Tuning the volume per atom of Zn3HgS4 (P3m1) by changing the biaxial strain in the (0001) plane

We searched for the biaxial strain in the (0001) plane at which Zn3HgS4 (P3m1) had a volume per atom of 21.418 Å³, allowing a deviation of 0.050 Å³. All runs used PET-OMat-S in UPET 0.3.1. We could only run calculations at -1.5, -0.75, 0, +0.75 and +1.5 %, so we limited the search to these settings.

At -1.5 %, the first calculation gave 21.316 Å³. We were too low at this stage. Since stretching a crystal usually gives it more volume, we moved to -0.75 %, on the side that should correct this. That run gave 21.542 Å³. We had run out of settings to try. The two neighbouring settings -1.5 % and -0.75 % bracketed the target of 21.418 Å³, yet both missed the tolerance. Of the two, -1.5 % came closer, giving 21.316 Å³. A linear estimate between them put the target at roughly -1.16 %.